We looked for a crystal among 8 films with (0001) faces whose electron affinity is 3.75 eV, with a tolerance of 0.10 eV. Each candidate was calculated in turn with r2SCAN in VASP. From earlier calculations we already know the band gap for every candidate. These values are shown here:

```
candidate     crystal structure             film  band gap (eV)
Si3N4(0001)              P6_3/m            5.9 Å            2.8
In2O3(0001)                R-3c           12.1 Å            1.8
MgTiO3(0001)                R-3            4.6 Å            4.0
Ge(0001)               P6_3/mmc  6.7 Å, H-capped            1.0
Y2O3(0001)                P-3m1            5.8 Å            4.5
MgSiO3(0001)                R-3           18.3 Å            4.6
GaP(0001)                  R-3m            6.4 Å            2.1
SiGe(0001)                P-6m2  6.5 Å, H-capped            1.3
```

Earlier results for films with (0001) faces show that those with a larger band gap mostly have a smaller electron affinity. We used this to guide which candidate to try.

1. The first candidate is Si3N4(0001), and its electron affinity comes out as 3.57 eV.
2. This is lower than we want, so we went to GaP(0001), whose band gap of 2.1 eV is smaller. We get 2.85 eV.
3. Against our rule of thumb, GaP(0001) ends up further from the target. This shows that the band gap is not the only thing that counts, so we continued the search. To raise the result, we select Ge(0001), with a smaller band gap of 1.0 eV. Its value is 3.69 eV.

This matches 3.75 eV within the tolerance, so the search is over.